Which of 9 crystals of space group P-4m2 has an effective hole mass of 0.312 mₑ, within 0.050 mₑ? We calculate the effective hole mass for one candidate at a time, with LDA in VASP. Earlier work gives us the band gap for all candidates. The table collects them.

| candidate | band gap (eV) |
|---|---|
| Hf4TiSi2GeO16 | 4.157 |
| In6AsP5 | 0.403 |
| AlBP2 | 0.485 |
| Al2SbP | 0.526 |
| YTaO4 | 2.242 |
| InBN2 | 0.905 |
| AlBAs2 | 0.542 |
| Cd2TeSe | 0.356 |
| Ga2AsP | 1.073 |

We draw on earlier results for crystals of space group P-4m2. In these, a larger band gap mostly means a larger effective hole mass. That steers the choice.

We start with In6AsP5. The result is 0.085 mₑ. This is too low. So we pick a crystal with a larger band gap: AlBAs2, with 0.542 eV. It gives 0.223 mₑ. The value falls short. We choose InBN2, whose band gap of 0.905 eV is larger. The calculation yields 0.334 mₑ. This crystal meets the target. No further calculation is needed.